Calculations with LDA, run in GPAW 26.7.0, are used to find the biaxial strain in the (0001) plane at which W2TeSe3 (P3m1) has a minimum direct gap of 0.910 eV to within 0.020 eV. The crystal structures had been relaxed beforehand with rev-vdW-DF2. Calculations are restricted to 0, +1, +2 and +3 %, with no values in between.

The search starts at 0 %, which gives 1.127 eV. Too high at the first, end-of-range setting. That leaves settings on one side only. The next, +1 %, gives 1.005 eV.

Drawing a straight line through the last two results gives about +1.8 %, so the next run is at +2 %, the nearest setting. It gives 0.896 eV. This is within the tolerance, so the search ends.